Find the strain along [0001] under uniaxial stress for which the minimum direct gap of AlGaIn2O6 (R3) is 1.988 eV, to within 0.007 eV. The minimum direct gap comes from PBE calculations in ABINIT 10.8.3. The available settings are 0, +0.75, +1.5 and +2.25 %. There are no runs at any other setting.

The first run is at 0 % and gives 2.081 eV. Too high at an extreme setting means the search can only move one way. The next run uses +0.75 % and returns 2.037 eV.

A straight line through the last two runs reaches the target at about +1.59 %. The nearest available setting is +1.5 %, which gives 1.988 eV. That meets the target of 1.988 eV within the tolerance, which ends the search.